From a pool of 15 films that contain carbon, one candidate at a time is calculated with r2SCAN in the unnamed code, with the goal of finding a surface energy of 1.263 J/m² to within 0.100 J/m². Earlier calculations provide the mean nearest-neighbour distance for every candidate, as summarised in the following table.

```json
[
  {"candidate": "VMoC(100)", "crystal structure": "I-4m2", "film": "6.2 Å", "mean nearest-neighbour distance (Å)": 2.021},
  {"candidate": "CsCN(010)", "crystal structure": "Amm2", "film": "8.6 Å", "mean nearest-neighbour distance (Å)": 1.865},
  {"candidate": "Si3Ge2SnC2(11-20)", "crystal structure": "P3m1", "film": "5.4 Å", "mean nearest-neighbour distance (Å)": 2.056},
  {"candidate": "ZnCN2(110)", "crystal structure": "I-42d", "film": "15.5 Å", "mean nearest-neighbour distance (Å)": 1.401},
  {"candidate": "HfC(110)", "crystal structure": "rock salt", "film": "4.9 Å", "mean nearest-neighbour distance (Å)": 2.261},
  {"candidate": "Si3SnC2(11-20)", "crystal structure": "P3m1", "film": "5.3 Å", "mean nearest-neighbour distance (Å)": 1.940},
  {"candidate": "Ta2Mo2CN(100)", "crystal structure": "I-4m2", "film": "8.7 Å", "mean nearest-neighbour distance (Å)": 2.102},
  {"candidate": "Nb4C3(11-20)", "crystal structure": "R-3m", "film": "6.2 Å", "mean nearest-neighbour distance (Å)": 2.085},
  {"candidate": "KCSN(010)", "crystal structure": "Pbcm", "film": "9.9 Å", "mean nearest-neighbour distance (Å)": 1.706},
  {"candidate": "PaC2(001)", "crystal structure": "I4/mmm", "film": "15.2 Å", "mean nearest-neighbour distance (Å)": 1.681},
  {"candidate": "Si2GeC(11-20)", "crystal structure": "P3m1", "film": "3.5 Å", "mean nearest-neighbour distance (Å)": 1.915},
  {"candidate": "Nb4CN(010)", "crystal structure": "P2_1/m", "film": "9.3 Å", "mean nearest-neighbour distance (Å)": 2.114},
  {"candidate": "Ta2VC3(010)", "crystal structure": "Immm", "film": "6.5 Å", "mean nearest-neighbour distance (Å)": 2.106},
  {"candidate": "SnGeSiC(11-20)", "crystal structure": "R3m", "film": "9.4 Å", "mean nearest-neighbour distance (Å)": 2.053},
  {"candidate": "ZrCoBC(100)", "crystal structure": "P4/nmm", "film": "5.0 Å", "mean nearest-neighbour distance (Å)": 1.810}
]
```

Earlier results for films that contain carbon indicate that those with a larger mean nearest-neighbour distance mostly also have a higher surface energy, and this trend guides the choice of candidates.

The first candidate, Si2GeC(11-20), gives a surface energy of 0.412 J/m².

As this falls short of the target, a crystal with a larger mean nearest-neighbour distance is chosen next: SnGeSiC(11-20), with 2.053 Å, which gives 1.260 J/m².

The result agrees with 1.263 J/m² within the tolerance, so this crystal is the one sought.